## Screening crystals of space group C2 by band gap

The task is to find, among 8 crystals of space group C2, a crystal with a band gap of 0.94 eV, to within 0.05 eV. Each candidate is calculated separately with PBEsol+D3 in SIESTA. Earlier calculations give the mean nearest-neighbour distance of each candidate. The table below lists these values.

| candidate | mean nearest-neighbour distance (Å) |
|---|---|
| GaAg2BTe2Se2 | 2.3165 |
| Li6HS2I | 2.1664 |
| Zn2GePbAs4 | 2.4634 |
| Zn4Ge2SnPbAs8 | 2.4562 |
| Al3InHg2Te8 | 2.6734 |
| AlIn3Hg2Te8 | 2.7468 |
| K2Ag2SiGeO6 | 1.9513 |
| AlIn4SbAs2P2 | 2.5110 |

Earlier results for crystals of space group C2 show that those with a larger mean nearest-neighbour distance mostly have a smaller band gap. We use this to guide the choice.

Our first calculation is for AlIn4SbAs2P2. The band gap is 0.48 eV.

We are below the target, so the next crystal should have a smaller mean nearest-neighbour distance. GaAg2BTe2Se2 fits, with 2.3165 Å, and gives 0.96 eV.

This crystal meets the target of 0.94 eV. The search took two runs.